# Which of the crystals of space group P-4m2 has the wanted band gap

Among 11 crystals of space group P-4m2, one with a band gap of 4.33 eV, within 0.09 eV, is wanted. Calculations with PBEsol in VASP treat one candidate at a time. Earlier calculations give the formation energy of every candidate. These values are collected in the following table.

| candidate | formation energy (eV/atom) |
|---|---|
| Y2AlInN4 | -1.050 |
| NaMgCuTe2 | -0.431 |
| Si7Ge8Sn | 0.040 |
| ZrHf3O8 | -3.617 |
| Si3Ge4Pb | 0.136 |
| Ca4Te3Se | -1.468 |
| Hg6SeS5 | -0.176 |
| AlSb3P4 | 0.208 |
| CuAgBr2 | -0.352 |
| Cd6SeS5 | -0.606 |
| GaSbP2 | 0.161 |

Among crystals of space group P-4m2, a higher formation energy has in earlier results mostly gone together with a smaller band gap. The search draws on this tendency. For GaSbP2, the first candidate, the calculation yields 0.00 eV. Since the value is too low, the next candidate should have a lower formation energy. For ZrHf3O8 (-3.617 eV/atom), the result is 4.33 eV. This meets the target of 4.33 eV within the tolerance. The crystal sought has been found after two runs.